Finding the biaxial strain in the (001) plane at which Ti3Nb2VN6 (Amm2) reaches a given mean nearest-neighbour distance

At what biaxial strain in the (001) plane does the mean nearest-neighbour distance of Ti3Nb2VN6 (Amm2) reach 2.115 Å, to within 0.003 Å? We answer this with calculations using r2SCAN in VASP. The setting cannot be varied freely here, because results can be obtained at -1.5, 0, +1.5 and +3 % and at no other values.

We begin at -1.5 % and obtain 2.107 Å.

At this stage the value is too low. It is known that stretching a crystal usually moves its atoms apart, and so the setting 0 % should bring the value closer to the target. The run gives 2.122 Å.

The settings -1.5 % and 0 % are neighbours among those available, and the target of 2.115 Å lies between their results, yet neither result falls within the tolerance. The closer of the two is 0 %, with 2.122 Å. A straight line drawn between the two results would reach the target at about -0.7 %.